This search examines 15 crystals that contain aluminium for a mean nearest-neighbour distance of 2.8635 Å, with a tolerance of 0.0300 Å. Each candidate is calculated individually with PET-OMat-S, using UPET. Known values of the mean atomic mass are listed for each candidate in the table below.

```
candidate,mean atomic mass (u)
TiTaAlC (P-3m1),67.0
AlGa3In2N6 (Cm),45.8
Al5Ga6InSb9As3 (Cm),82.9
TiAl2Mo (P4/mmm),49.4
TaAl (WC type),104.0
ScAl2GaIn2N6 (Cm),40.2
Ti3Al2N5 (C2/m),26.8
Al7SbAs3P3 (P1),44.9
MgZnAl3GaO8 (R3m),26.3
LaAlNi (P-62m),74.9
Li2AlGaGe2 (R3m),42.6
TbAl4 (Imma),53.4
AlP (WC type),29.0
Al2PN (P3m1),24.7
Al8Cd2NiPt (P2/m),57.9
```

Earlier results for crystals that contain aluminium show that those with a higher mean atomic mass mostly have a larger mean nearest-neighbour distance. This guides the choice of candidates.

The first calculation, for AlP, gives 2.5640 Å. This is too low, so a crystal with a higher mean atomic mass is taken next. The choice is TiAl2Mo, with a mean atomic mass of 49.4 u, and it gives 2.7463 Å. A linear estimate from the two latest results gives a mean atomic mass of approximately 62.5 u. Of the candidates not yet calculated, TiTaAlC lies nearest at 67.0 u, and it yields 2.3292 Å. The result for TiTaAlC moved away from the target, contrary to the rule of thumb. The mean atomic mass is evidently not the only factor, and the search continues. Since the result is too low, the search moves to a higher mean atomic mass. The candidate TaAl, whose mean atomic mass is 104.0 u, gives 2.8653 Å. It is thus the crystal that was sought, and the search ends here.